The question addressed is which strain along [010] under uniaxial stress gives Hf2VC3 (C2/m) a volume per atom of 10.943 Å³ to within 0.010 Å³. The answer comes from a series of PET-OMAD-S calculations in UPET. The available settings are -2, -1, 0, +1 and +2 %, and runs at any other setting are not possible.

The initial run is made at 0 % and returns 11.056 Å³. It is known that stretching a crystal usually gives it more volume. With the value so far too high, the workflow continues on the side this indicates and calculates -1 %, which yields 10.996 Å³. A linear estimate based on the last two runs gives about -1.9 %, and the run at the nearest available setting, -2 %, results in 10.936 Å³. The result is within the tolerance, so the workflow accepts it and stops the search.